The question is which biaxial strain in the (010) plane brings the mean nearest-neighbour distance of Ti2SeS (Pmm2) to 2.4813 Å, within 0.0020 Å. It is answered with LDA in VASP 6.6.1. Values are available at 0, +1.2, +2.4 and +3.6 %. Other settings have no entries.

The first run, at 0 %, gives 2.4652 Å. Because stretching a crystal usually moves its atoms apart, a value that is too low calls for a move to +2.4 %. The run with +2.4 % gives 2.4983 Å.

The last two runs give a linear estimate of about +1.2 %. The next run is at +1.2 %, the nearest available setting. It gives 2.4813 Å. That is within the tolerance. In total the search took three runs.